This search looks for a band gap of 4.57 eV, within 0.06 eV, among 10 crystals of space group C2/m that contain chlorine. Each candidate is calculated in turn with LDA in SIESTA 5.4.2. Before computing these properties, we relaxed each structure with PBE+D3(BJ). Each candidate is listed with its known mean atomic mass.

\begin{tabular}{lr}
\hline
candidate & mean atomic mass (u) \\
\hline
Bi4P3Cl3 & 103.5 \\
NbS2Cl2 & 45.6 \\
AlAuCl4 & 61.0 \\
ScAuCl4 & 64.0 \\
MgZnCl4 & 38.6 \\
Ti2Cd2P3Cl3 & 52.0 \\
TlAuCl4 & 90.5 \\
InAuCl4 & 75.6 \\
GaAuCl4 & 68.1 \\
Sc5Cl8 & 39.1 \\
\hline
\end{tabular}

Earlier results for crystals of space group C2/m that contain chlorine show that a higher mean atomic mass mostly goes with a smaller band gap. This trend guides the choice of candidates.

1. We compute Bi4P3Cl3 first and obtain 0.00 eV.
2. This falls short of the target. The next candidate has a lower mean atomic mass. We choose MgZnCl4, with 38.6 u, which yields 4.61 eV.

This crystal is therefore the one sought, and the search ends.